## Search among crystals of three elements for a specified value of the density

A density of 7.2 g/cm³, within 0.4 g/cm³, is sought among 12 crystals of three elements. For this purpose, the candidates are calculated individually with UPET 0.3.1 at the PET-MAD-S 1.6 level.

The table below summarizes the mean atomic mass of each candidate, which does not need to be calculated.

```
candidate          mean atomic mass (u)
TiSi5N8 (I-4)                      21.5
KHCl2 (I4/mcm)                     27.8
IrRuGe2 (Pmn2_1)                  109.6
GaAuS2 (P3m1)                      82.7
GaAgO2 (R-3m)                      52.4
Sc4AlN5 (I4/mmm)                   27.7
GaB4P5 (Cm)                        26.8
Si2GeC2 (R3m)                      30.6
AuPbO2 (P6_3/mmc)                 109.0
HfPdGe2 (P4/mmm)                  107.5
AlIn2N3 (P-3m1)                    49.8
Zr5Hf5Pt6 (Amm2)                  157.4
```

Among crystals of three elements, earlier results indicate that the density is mostly higher where the mean atomic mass is higher. This trend was used in selecting candidates. The first candidate is Si2GeC2, for which a density of 4.1 g/cm³ is obtained. A crystal with a higher mean atomic mass is required because the result lies below the target. GaAgO2, with a mean atomic mass of 52.4 u, is calculated next and gives 7.3 g/cm³. This is within the tolerance of the target, 7.2 g/cm³, and this crystal is therefore identified as the one sought. The search ended after two runs.